The aim was to find the biaxial strain in the (010) plane at which the volume per atom of GeSnSb2Te5 (Cm) reached 30.43 Å³, within 0.09 Å³. Calculations with PBEsol in the unnamed code were used to answer this. Runs were possible only at the following settings: -1, 0, +1 and +2 %.

At 0 %, the first run gave 31.06 Å³. The run left the value too high. As stretching a crystal usually gives it more volume, the setting was moved to -1 %, and the result was 30.46 Å³. This value was accepted as within the tolerance, which ended the search.